At what strain along [100] under uniaxial stress does the volume per atom of CeAlGe (I4_1md) reach 22.166 Å³, to within 0.020 Å³? In this example we answer that question with SevenNet-l3i5 calculations in SevenNet. We are limited to a fixed set of settings here, namely -3, -1.5, 0, +1.5 and +3 %, so no other values can be chosen.

We begin at 0 %, which gives 22.350 Å³. So far the value is too high. Since stretching a crystal usually gives it more volume, the next setting to try is −3 %, which gives 22.113 Å³. The target lies between the results at −3 % and 0 %, so we try −1.5 %, which lies between them. It gives 22.231 Å³. No setting meets the tolerance. The target of 22.166 Å³ falls between the results for −3 % and −1.5 %, which are next to each other in the list of settings. Of these, −3 % comes closest, giving 22.113 Å³. Drawing a straight line between the two results suggests the target would be reached at roughly −2.3 %.